Matching a target band gap within a set of crystals of space group C2

Among 13 crystals of space group C2, we look for one with a band gap of 2.129 eV, within 0.200 eV, calculating the band gap with mBJ in VASP for one candidate at a time. We used structures that had previously been relaxed with PBEsol.

For guidance we list the known mean atomic mass of each candidate:

```
candidate	mean atomic mass (u)
In2Cu2SeS3	66.49
LuYSi2O7	39.28
Ti2CO6	22.64
SiGe3O8	31.16
Mg2Zn3HgO6	45.11
SiGe4Sn	72.89
NaLiIn4Ag2S8	60.09
SnCO4	32.45
Si2Ge3SnN8	36.06
ZrSiGe2O8	32.71
AlGaIn4Sb2As4	91.60
HfSi2Ge2Sn3O16	41.33
Li2TaNbO6	38.37
```

Among crystals of space group C2, a higher mean atomic mass has mostly gone together with a smaller band gap in earlier results. This trend guides which candidate we try next.

1. Calculating HfSi2Ge2Sn3O16 first, we find a band gap of 3.785 eV.
2. The value lies above the target, so we move to NaLiIn4Ag2S8, whose higher mean atomic mass of 60.09 u should help. It gives 2.244 eV.

That result lies within the tolerance, which makes this crystal the one sought. The search took two runs in total.